We had 15 single layers and wanted one with an electron affinity of 4.093 eV, give or take 0.090 eV. Each candidate took its own r2SCAN+rVV10 calculation in VASP 6.6.1, one after the other. We did not relax the structures in these runs. That had been done beforehand with PBEsol. Here is the band gap for each candidate, as known from earlier calculations.

| candidate | band gap (eV) |
|---|---|
| SnSe | 0.91 |
| ZrHf2S6 | 1.47 |
| BiSbSe3 | 0.86 |
| CdCl2 | 4.75 |
| HfPtS4 | 1.51 |
| B2CS | 1.72 |
| ZnTe | 1.27 |
| WMoTe4 | 1.29 |
| SnS | 1.62 |
| ZrTi2S6 | 0.50 |
| BiSb3Te6 | 0.98 |
| ZrPtS4 | 1.42 |
| ZrHf2Ti2S10 | 0.87 |
| InS | 2.36 |
| InTe | 1.58 |

Earlier results for single layers showed that those with a larger band gap mostly had a smaller electron affinity. We used that to guide the choice. The first candidate was BiSb3Te6, and its electron affinity came out as 4.197 eV. It was too high, so we went for a crystal with a larger band gap. That was ZnTe, at 1.27 eV, and it came out at 4.053 eV. This was the crystal we wanted, so we stopped there.